To find a Young's modulus of 193.6 GPa within 6.0 GPa among 10 crystals that contain aluminium, the candidates are calculated one by one with PBEsol in the unnamed plane-wave code. Earlier calculations give the volume per atom of each candidate, listed in the following table.

```json
[
  {"candidate": "AlPSe2S2", "structure": "C2", "volume per atom (Å³)": 23.8},
  {"candidate": "AlGa3PN3", "structure": "P3m1", "volume per atom (Å³)": 13.0},
  {"candidate": "LuAlIn2O6", "structure": "R3", "volume per atom (Å³)": 11.7},
  {"candidate": "AlGa3P2N2", "structure": "Cm", "volume per atom (Å³)": 15.2},
  {"candidate": "Al3Ni2Ru", "structure": "P4/mmm", "volume per atom (Å³)": 12.3},
  {"candidate": "Al3GaInBP6", "structure": "Cm", "volume per atom (Å³)": 19.5},
  {"candidate": "Al6Sb5P", "structure": "Pmm2", "volume per atom (Å³)": 27.5},
  {"candidate": "Al7Sb2As4P", "structure": "R3m", "volume per atom (Å³)": 24.2},
  {"candidate": "La6MgAl", "structure": "P4/mmm", "volume per atom (Å³)": 30.3},
  {"candidate": "Al3Cu", "structure": "P4/mmm", "volume per atom (Å³)": 14.7}
]
```

Within crystals that contain aluminium, earlier results link a larger volume per atom to a smaller value of Young's modulus in most cases. The candidates are chosen accordingly.

The search starts with Al7Sb2As4P, whose Young's modulus comes out as 92.1 GPa. Because the result is too low, Al3Cu is calculated next. Its volume per atom of 14.7 Å³ is smaller, and it yields 135.1 GPa. To raise the value, the next candidate is LuAlIn2O6, with a smaller volume per atom of 11.7 Å³. Its result is 196.1 GPa. With this result the search for a crystal matching 193.6 GPa is complete.